Matching a required cohesive energy within crystals of two elements

Among 12 crystals of two elements, a cohesive energy of 2.6 eV/atom, within 0.1 eV/atom, is sought. Each candidate is calculated in turn with Hartree-Fock in VASP 6.6.1. Structures were relaxed beforehand with r2SCAN+rVV10. Each candidate is listed with its known mean atomic mass:

| candidate | structure | mean atomic mass (u) |
|---|---|---|
| MoSe2 | R3m | 85 |
| MgS | Cmcm | 28 |
| MgC2 | rutile | 16 |
| CO2 | Cmce | 15 |
| CO2 | rutile | 15 |
| SrO | P4/nmm | 52 |
| ZnS | Cmcm | 49 |
| CO2 | P4_2/mnm | 15 |
| BN | Fmm2 | 12 |
| CdS | Cmcm | 72 |
| BN | P6_3/mmc | 12 |
| BeC2 | rutile | 11 |

The choice is guided by earlier results for crystals of two elements: a higher mean atomic mass usually comes with a lower cohesive energy.

BN (P6_3/mmc) is calculated first and gives 4.9 eV/atom. The value lies above the target, so ZnS is chosen for its higher mean atomic mass, 49 u. It yields 1.6 eV/atom. The result lies below the target, so MgC2 is tried next, as its mean atomic mass is lower (16 u). It gives 3.7 eV/atom. Following a linear estimate, the target should lie at a mean atomic mass of about 33 u. No remaining crystal is closer to this than MgS, at 28 u. Its result is 2.6 eV/atom. This meets the target within the tolerance, so the search ends here with this crystal.